Screening sheets that contain selenium by minimum direct gap

Among 15 sheets that contain selenium, we look for one with a minimum direct gap of 1.922 eV, to within 0.050 eV. Candidates are calculated one after another with r2SCAN+D3(BJ) in VASP 6.6.1.

From earlier calculations, the mean nearest-neighbour distance of every candidate is known. The values are:

```
candidate             form  mean nearest-neighbour distance (Å)
In6Se5S           2 layers                                2.614
Pt4Se7S           2 layers                                2.471
BiSbTe2Se         3 layers                                2.998
Pt2SnSe4S2        2 layers                                2.465
GaSb3Te2SeS3  single layer                                2.619
In4Te2SeS         2 layers                                2.699
W3SeS5        single layer                                2.418
Ga4In2Se3S3       2 layers                                2.407
In3Se2S           2 layers                                2.594
ZrHf2Se6      single layer                                2.668
GeSeS             2 layers                                2.465
W2Se3S            3 layers                                2.468
MoSeS             5 layers                                2.446
MoSe2             2 layers                                2.535
Ga6TeSe5          2 layers                                2.458
```

Earlier results for sheets that contain selenium show that those with a larger mean nearest-neighbour distance mostly have a smaller minimum direct gap. This guides the choice of the next candidate. MoSeS is calculated first and gives 1.047 eV. To raise the result, Ga4In2Se3S3 is taken next, with a smaller mean nearest-neighbour distance of 2.407 Å. It gives 1.976 eV. A straight line through the last two results puts the target at a mean nearest-neighbour distance of about 2.409 Å. Of the remaining candidates, W3SeS5 comes nearest (2.418 Å). It gives 1.927 eV. The result is within the tolerance, so this is the crystal that was looked for.